## Exercise: adjusting the biaxial strain in the (0001) plane to set the mean nearest-neighbour distance of C (P6_3/mmc)

For C (P6_3/mmc), which biaxial strain in the (0001) plane gives a mean nearest-neighbour distance of 1.413 Å, to within 0.004 Å? Calculations with rev-vdW-DF2, run in VASP, will tell us. The runs are restricted to -1.2, 0, +1.2 and +2.4 %, and no other settings can be used.

We start at 0 %, which gives 1.424 Å.

Our value is too high. It is known that stretching a crystal usually moves its atoms apart, so the search continues with −1.2 %. This gives 1.406 Å. Although 1.413 Å falls between the results for −1.2 % and 0 %, neither is close enough, and there is no setting between them to try. We therefore report −1.2 %, at 1.406 Å, as the closest. Interpolating linearly between the two suggests the target would be reached at about −0.7 %.